For GaAs (wurtzite), I'm looking for the thickness of a film with (10-10) faces that gives a minimum direct gap of 0.93 eV ± 0.06 eV, using LDA in CP2K. Structures: relaxed earlier with PBEsol, then used as they were. Calculations were possible at 3.5, 6.9, 10.4 and 13.9 Å, and at no other settings.

First run at 13.9 Å: 0.70 eV. First run: an extreme setting, and the value is too low. There is nothing further out in that direction, so the search moves the other way. 6.9 Å gives 1.10 eV.

The target lies between the results at 6.9 Å and 13.9 Å, so next is 10.4 Å, between them. It gives 0.89 eV. That is within the tolerance, so the search stops here.